### Target mean nearest-neighbour distance among crystals of space group R3

Candidates are taken from 14 crystals of space group R3 and calculated one by one with MACE at the MACE-MPA-0 level, until one has a mean nearest-neighbour distance within 0.0300 Å of 1.9083 Å. Each candidate is listed with its known mean atomic mass.

| candidate | mean atomic mass (u) |
|---|---|
| In4Ni3Pt | 103.8 |
| Mg2HfSnO6 | 44.2 |
| LiTaNbHO6 | 37.8 |
| TiNi4Si3 | 45.9 |
| HfZnGeSnO6 | 53.1 |
| Y2AlInO6 | 41.6 |
| Nb3CoAgMo3 | 91.7 |
| Na2NbBiO6 | 44.4 |
| Li2TiWO6 | 34.2 |
| LiHf2BiO6 | 66.9 |
| ScAl2Ga5O12 | 32.0 |
| GaInO3 | 46.5 |
| TaWMoN3 | 83.8 |
| Fe4Si3C | 40.0 |

Trend used for selection, valid for crystals of space group R3: a higher mean atomic mass usually goes with a larger mean nearest-neighbour distance, according to earlier results.

The search starts with Fe4Si3C, which gives 2.0523 Å. This is too high, so a crystal with a lower mean atomic mass is next: ScAl2Ga5O12, with 32.0 u. It gives 1.9308 Å. The result matches 1.9083 Å, so this crystal is the one sought. The search ends after two runs.